Determination of the share of Cu replaced by Ag at which Cu2GeS3 (Imm2) attains a prescribed volume per atom

For Cu2GeS3 (Imm2), the share of Cu replaced by Ag is sought at which the volume per atom amounts to 20.615 Å³, with a tolerance of 0.200 Å³. Calculations with PBEsol in VASP serve to find it. The settings open to calculation are restricted to 0, 25, 50, 75 and 100 %.

A value of 18.826 Å³ results from the first run, at 25 %. The result lies below the target, and one run does not indicate the direction of change. A second run is therefore made at 50 %, giving 19.674 Å³. If the last two runs are joined by a straight line, the target is reached at about 78 %. The nearest setting that can be used is 75 %, where the value is 20.606 Å³. With this result the target of 20.615 Å³ is reached within the tolerance, and the search is ended.